Finding the share of Si replaced by Sn that gives Si3Ge3N8 (Pm) a chosen formation energy

For Si3Ge3N8 (Pm), the formation energy depends on the share of Si replaced by Sn. We look for the setting that gives -0.391 eV/atom, within 0.040 eV/atom, using PET-OMAD-S in UPET. The choice is restricted. Runs are possible at 0, 33.3, 66.7 and 100 %, and not at values in between.

Our first run is at 66.7 %. It yields -0.192 eV/atom.

The result is too high, but one point alone does not show the direction. A second run at 0 % gives -0.715 eV/atom.

From the last two points, a straight line predicts the target at roughly 41 %. At 33.3 %, the nearest available setting, we get -0.400 eV/atom.

The result lies within the tolerance, so no further runs are needed.